The question is which of 9 crystals that contain carbon has a density of states near the Fermi level of 0.120 states/eV per atom to within 0.009 states/eV per atom. The density of states near the Fermi level is obtained candidate by candidate from vdW-DF calculations in SIESTA 5.4.2. The calculations use crystal structures that had already been relaxed with another method, rev-vdW-DF2.

The mean atomic mass is already known for every candidate and is listed below:

| candidate | structure | mean atomic mass (u) |
|---|---|---|
| Si4Ge3SnC2 | R3m | 47.3 |
| ZrSi4Ge3C2 | R3m | 44.5 |
| Si4Ge3PbC2 | R3m | 56.1 |
| Ge2C3 | R3m | 36.3 |
| Sn2C3 | R3m | 54.7 |
| TiSi3C4 | Pmm2 | 22.5 |
| TaSi4Ge3C2 | R3m | 53.5 |
| Si2C3 | R3m | 18.4 |
| ZrSi3C4 | Pmm2 | 27.9 |

Since earlier results for crystals that contain carbon show that a higher mean atomic mass mostly comes with a higher density of states near the Fermi level, we choose the next candidate with this in mind.

We start with ZrSi4Ge3C2 and obtain a density of states near the Fermi level of 0.411 states/eV per atom. That is too high, so the next candidate should have a lower mean atomic mass: Si2C3, with 18.4 u, which gives 0.123 states/eV per atom. We have therefore found the crystal in question and can stop here.